**On the strain along [010] under uniaxial stress required for a given volume per atom of Ta2O5 (Pmm2)**

I searched for the strain along [010] under uniaxial stress that gives Ta2O5 (Pmm2) a volume per atom of 12.730 Å³, accepting a deviation of 0.010 Å³. All runs used PET-OMat-S+D3(BJ) with UPET. The available settings are limited to -1.6, -0.8, 0, +0.8 and +1.6 %, so the answer has to be taken from among these.

At 0 %, the calculation gives 12.609 Å³. At this point the result is too low. It is known that stretching a crystal usually gives it more volume, so the search moves to +1.6 %. This gives 12.735 Å³. This lies within the tolerance, so the search ends here. Exactly 12.730 Å³ would be expected at about +1.537 %, by interpolation between the runs.